Which of these 11 crystals of space group Immm has a minimum direct gap of 0.704 eV, within 0.100 eV? The minimum direct gap is calculated for one candidate at a time with PBE in VASP. We have the formation energy for all candidates from earlier calculations. They are listed here.

```
candidate  formation energy (eV/atom)
Li2PdS2                        -0.887
Mg2HgO3                        -1.742
Sc6InN7                        -1.577
Ge3SnO8                        -1.583
Zr2TiO6                        -3.154
Ge2SnTe3                       -0.139
YGa4N5                         -0.252
Sc6GaN7                        -1.618
Zr3HfO8                        -3.447
K3BrCl2                        -1.927
Sc6AlN7                        -1.765
```

In earlier results for crystals of space group Immm, the minimum direct gap was mostly smaller where the formation energy was higher. This helps decide which candidate to try.

Candidate one is Ge2SnTe3, which gives 0.189 eV. The result is too low. We move to YGa4N5, whose formation energy is lower at -0.252 eV/atom, and get 0.545 eV. That is below the target. A crystal with a lower formation energy should help, so Li2PdS2 (-0.887 eV/atom) is next, giving 1.247 eV. After three runs, nothing fits. Judging from the results and the search rule, the formation energy we need should lie between -0.887 eV/atom and -0.252 eV/atom, and no candidate left to try has a value there. Nearest was YGa4N5, with 0.545 eV.